Using LDA in Quantum ESPRESSO 7.5, the volume per atom of ScSb (rock salt) is calculated at several values of the pressure until it comes to 23.66 Å³, within 0.08 Å³. The calculations are limited to 0, 1.5, 3 and 6 GPa, and no other settings are possible.

At 3 GPa the result is 22.80 Å³. Current value: too low. Because pressure lowers the volume per atom, the search moves toward 0 GPa. Result: 23.64 Å³. With this, the target 23.66 Å³ is met within the tolerance. The search is complete.